The task is to find the biaxial strain in the (001) plane at which BaCu2SnSe4 (Ama2) has a mean nearest-neighbour distance of 2.584 Å, within 0.001 Å, using MACE-MPA-0 in MACE 0.3.16. Calculations are available only at the following settings: -3, -2, -1 and 0 %.

The search begins at 0 %, with a result of 2.592 Å. The result is too high, and because stretching a crystal usually moves its atoms apart, the next setting is −2 %. It yields 2.584 Å. The value falls inside the tolerance around the target, 2.584 Å, and the search ends.